**The bulk modulus of crystals of space group Pm-3m and a search for a set value**

The task is to find, among 9 crystals of space group Pm-3m, a crystal whose bulk modulus is 76 GPa within 4 GPa. Each candidate is calculated in turn with PBE, using GPAW 26.7.0. The mean nearest-neighbour distance of every candidate is already known from earlier calculations. The table lists these values.

```
candidate  mean nearest-neighbour distance (Å)
Mg3ZnO4                                   2.14
Sc3InB                                    2.54
Al4As3P                                   2.63
SrPb3Te4                                  3.30
TaNb3C4                                   2.24
Ga3AlAs4                                  2.69
Se                                        2.83
Ca3AsN                                    2.58
Lu3TiH8                                   2.02
```

For crystals of space group Pm-3m, earlier results link mean nearest-neighbour distance and bulk modulus: where the mean nearest-neighbour distance is larger, the bulk modulus is mostly lower. This trend guides the choice.

First comes Al4As3P, whose bulk modulus is 86 GPa. The result is too high. With a larger mean nearest-neighbour distance of 2.69 Å, Ga3AlAs4 is next and gives 76 GPa. The match is within the tolerance, so the search over crystals is complete.